Finding the pressure that gives Mg2Sn (antifluorite) the wanted volume per atom

We want to find the pressure at which Mg2Sn (antifluorite) has a volume per atom of 24.28 Å³, give or take 0.07 Å³. To find it, we run r2SCAN in the unnamed code. The set of possible runs is limited to 0, 1, 2 and 3 GPa.

Our first setting is 0 GPa, and it gives 25.76 Å³. The current value is too high. It is known that pressure lowers the volume per atom. Following that, the next setting is 1 GPa, with a result of 25.23 Å³. If we draw a straight line through the last two runs, it reaches the target at about 2.8 GPa. The nearest setting we can use is 3 GPa, and that gives 24.31 Å³. That meets the target of 24.28 Å³ within the tolerance. The search took three runs in total.